A search over biaxial strain in the (010) plane for a target mean nearest-neighbour distance in KLaPdO3 (C2/m)

Aim of this experiment: find the biaxial strain in the (010) plane that brings the mean nearest-neighbour distance of KLaPdO3 (C2/m) to 2.2265 Å (tolerance 0.0020 Å). Method: PBE, as implemented in VASP 6.6.1. No settings other than -1.6, -0.8, 0, +0.8 and +1.6 % can be used for a run.

We begin with −0.8 %, which yields 2.2048 Å. Known from physics: stretching a crystal usually moves its atoms apart. With the current value too low, the search moves to 0 % and obtains 2.2159 Å. From a linear estimate through the two most recent runs, the target should lie at about +0.76 %. The next run is at +0.8 %, the nearest available setting, and gives 2.2273 Å. The target is reached within the tolerance after three runs, and the search is complete.